SnS2 (CdI2 type): the pressure for a given static permittivity

The question is which pressure brings the static permittivity of SnS2 (CdI2 type) to 17.50 within 0.10. It is answered by runs with PBE+D3(BJ) in ABINIT. Results can be obtained at 0, 1.5, 3, 4.5 and 6 GPa only.

The search starts at 0 GPa. The result is 15.69.

The first run used an end setting. Its result is too low. So the remaining candidates all lie on one side. The run at 3 GPa comes next. It yields 17.21.

The step helped but did not reach the target. A further step to 4.5 GPa gives 17.71.

Neither 3 GPa nor 4.5 GPa gives a result within the tolerance. They are neighbours, and 17.50 lies between their results. The nearest is 4.5 GPa, with 17.71. A straight line between the two reaches the target at about 3.9 GPa.